We look for the biaxial strain in the (110) plane that gives GaRu (CsCl type) a Drude plasma energy of 7.609 eV, within 0.009 eV. Each run is a PBEsol calculation in GPAW. Runs were possible at a fixed set of settings only. These were -1, 0, +1 and +2 %.

The first run is at 0 %. It gives 7.535 eV. This falls short of the target. A single run cannot show the trend, so we test +2 %. It gives 7.420 eV.

A linear estimate puts the target at roughly −1.3 %. We try −1 %, the nearest setting, and get 7.604 eV. That is within the tolerance, and the search ends.